The aim is to find the pressure at which the lattice parameter a of HfO2 (P2_1/c) reaches 5.0967 Å, to within 0.0050 Å. This is answered with PBE calculations in SIESTA. Only the settings 0, 2.5, 5 and 7.5 GPa are available for these runs.

At 0 GPa, the starting point, the result is 5.1575 Å. It is known that pressure usually shortens the lattice parameters. With the present value too high, the search therefore moves to 5 GPa, which returns 5.0958 Å. The target is reached to within tolerance, and the search ends. If the runs are interpolated, 5.0967 Å itself would be reached at about 4.93 GPa.